At what pressure does the minimum direct gap of Y2O3 (P-3m1) come to 4.60 eV, give or take 0.02 eV? This search answers the question with PBE+SOC calculations run in GPAW. The structures were not relaxed with the method used for these calculations. They come from an earlier relaxation with PBE. Runs are available at 0, 2.5, 5 and 10 GPa and at no other settings.

We begin at 5 GPa and obtain 4.66 eV. The value lies above the target. One point does not show the direction of change, so we try 10 GPa next and get 4.83 eV. The linear estimate from the last two runs is about 3.2 GPa. The nearest setting we can use is 2.5 GPa, and it gives 4.55 eV. The search ends without a match. The target of 4.60 eV falls between the results of 2.5 GPa and 5 GPa, which are adjacent among the available settings, yet neither comes within the tolerance. Of the two, 2.5 GPa is closer, at 4.55 eV, and linear interpolation puts the target near 3.6 GPa.

Below is a summary of all runs described in this section, in the order in which they were carried out.

```
pressure (GPa)  minimum direct gap (eV)
5                                  4.66
10                                 4.83
2.5                                4.55
```